To find the pressure that gives InAuPd2 (Heusler) a density of 13.712 g/cm³ (within 0.040 g/cm³), I ran a series of LDA calculations in SIESTA. Only the following settings can be run: 0, 2.5, 5 and 10 GPa.

I started at 0 GPa, which gives 13.641 g/cm³. So far the result is too low, and because pressure raises the density, the search moves to 2.5 GPa. That run gives 13.816 g/cm³. Between the neighbouring settings 0 GPa and 2.5 GPa the result passes through 13.712 g/cm³, but neither run lands within tolerance, so no setting qualifies. The nearest is 0 GPa, giving 13.641 g/cm³. A linear estimate between the two places the target near 1.0 GPa.